Using PBEsol in VASP, we will search for the pressure at which the mean nearest-neighbour distance of Si3GeO8 (Pmmm) comes to 1.7781 Å, allowing a deviation of 0.0010 Å. You cannot pick any value you like here. Runs are possible at 0, 5, 10 and 15 GPa, and at no other settings.

Our first try is at 10 GPa, and it gives 1.7700 Å. So far the value is too low. Since pressure usually brings the atoms closer together, the next setting should lie on the side this points to, so we try 0 GPa. It gives 1.7867 Å. Using a straight line through the two latest results, the estimate is about 5.1 GPa. The closest setting we can use is 5 GPa, and it yields 1.7781 Å. We are now within the tolerance, which ends the search after three runs.